For AuTe2Cl (Cmcm), the lattice parameter a is to reach 4.0801 Å, within 0.0020 Å. The pressure needed for this is found with PBE calculations in VASP 6.6.1. The calculations cover only the settings 0, 0.5, 1, 1.5 and 2 GPa.

Starting at 0 GPa, the value is 4.1155 Å. The next run uses 1 GPa and gives 4.0971 Å. This choice follows from the last result, which was too high, and from the fact that pressure usually shortens the lattice parameters. By a linear estimate from the last two runs, the target lies at about 1.92 GPa. The next run is at 2 GPa, the closest setting. It gives 4.0805 Å. With this, the target is reached. Three runs were needed in total.

The following table gives every run in this section, in the order in which it was carried out.

| pressure (GPa) | a (Å) |
|---|---|
| 0 | 4.1155 |
| 1 | 4.0971 |
| 2 | 4.0805 |